The goal is the biaxial strain in its plane at which WTeSe (single layer) has an electron affinity of 3.64 eV, to within 0.02 eV. Each run uses PBEsol in GPAW. The choice of setting is limited to 0, +0.75, +1.5 and +2.25 %.

Start at 0 %. This gives 3.45 eV. The value from the first run is too low. That run used an extreme setting, so every remaining setting lies on one side. We try +0.75 % next and get 3.53 eV. The linear estimate from the last two runs is about +1.78 %. We take +1.5 %, the nearest available, and obtain 3.65 eV. Close enough to the target of 3.64 eV. The search ends after three runs.

Here are all the runs, in the order they were done.

| strain (%) | electron affinity (eV) |
|---|---|
| 0 | 3.45 |
| 0.75 | 3.53 |
| 1.5 | 3.65 |